## How the pressure controls the band gap of K6Si2O7 (P2_1/c)

The question is this. At which pressure does the band gap of K6Si2O7 (P2_1/c) reach 4.70 eV, within 0.06 eV? Calculations with r2SCAN in VASP 6.6.1 will answer it. Calculations are available only at the following settings: 0, 4, 8 and 16 GPa.

The search starts at 0 GPa, which gives 4.26 eV. The value from the first run is too low. That run used the outermost setting, so nothing lies further in that direction. We therefore turn to 8 GPa, and obtain 5.00 eV.

On a linear estimate, the target lies at about 4.8 GPa. The nearest setting we can use is 4 GPa. There the value is 4.67 eV. That value falls within the tolerance, and the search stops here.

The runs described so far are gathered in the table below, in their original order.

```json
[
  {"pressure (GPa)": 0, "band gap (eV)": 4.26},
  {"pressure (GPa)": 8, "band gap (eV)": 5.00},
  {"pressure (GPa)": 4, "band gap (eV)": 4.67}
]
```